# Finding the thickness of a film with (10-10) faces that gives CdTe (wurtzite) the ionisation energy we want

We run PySCF with LDA on CdTe (wurtzite) and change the thickness of a film with (10-10) faces until the ionisation energy lands on 5.47 eV, within 0.01 eV. We take the crystal structures as relaxed beforehand with PBE, and compute everything here on top of them. We can only run calculations at 4, 8.1, 12.1 and 16.2 Å, so those are the settings we have to work with.

Our first try is at 8.1 Å, and it comes out at 5.55 eV.

We're above the target, but with a single run we can't tell which direction helps. So we run at 16.2 Å and get 5.47 eV.

That falls inside the tolerance around the target, and we are done after two runs.